**Finding the right strain along [111] under uniaxial stress for the volume per atom of Ni3Ge (Cu3Au type)**

We looked for the strain along [111] under uniaxial stress that brings the volume per atom of Ni3Ge (Cu3Au type) to 11.06 Å³, with a tolerance of 0.01 Å³, using r2SCAN in the unnamed code. Our choice was restricted to the settings we could actually run, which were -0.8, 0, +0.8 and +1.6 %.

The run at 0 % comes out at 11.02 Å³. Our current value is too low. From physics we expect that stretching a crystal usually gives it more volume. Following that, we chose +1.6 %, and it gave 11.11 Å³.

Following a straight line through the two latest points, the target should be at roughly +0.71 %. At +0.8 %, the closest setting available, we get 11.06 Å³. We stopped here, since this result is within the tolerance. In total the search took three runs.